Finding a crystal with a given volume per atom among crystals of three elements

Aim of this series: pick out, from 9 crystals of three elements, a crystal with a volume per atom of 13.92 Å³ within 0.60 Å³, calculating one candidate at a time with PBE in VASP. Candidates, with their mean atomic mass already known:

| candidate | mean atomic mass (u) |
|---|---|
| Sm2HfMn16 (R3m) | 71.49 |
| Cd3Ag3Sn2 (Pmm2) | 112.28 |
| NaSn2As2 (R-3m) | 82.05 |
| GaAlN2 (Pm) | 31.18 |
| MnCr11As7 (Pm) | 60.60 |
| YAlN2 (P4/mmm) | 35.98 |
| PrIn6Fe6 (Immm) | 89.61 |
| Li3SbTe4 (P-43m) | 81.62 |
| AgAuO (half-Heusler) | 106.95 |

Guide for the choice: in earlier results for crystals of three elements, those with a higher mean atomic mass mostly also had a larger volume per atom.

The first crystal calculated was NaSn2As2, with a result of 26.80 Å³. The last result was above the target. Next was GaAlN2, chosen for its lower mean atomic mass of 31.18 u, and it gave 11.19 Å³. A linear estimate gave a mean atomic mass of about 40.08 u for the target. Among the remaining crystals, YAlN2 (35.98 u) came nearest. It gave 12.25 Å³. To bring the value up toward the target, a higher mean atomic mass was tried: MnCr11As7, at 60.60 u, which gave 13.96 Å³. That matched the target of 13.92 Å³ within the tolerance, and the search among crystals stopped here.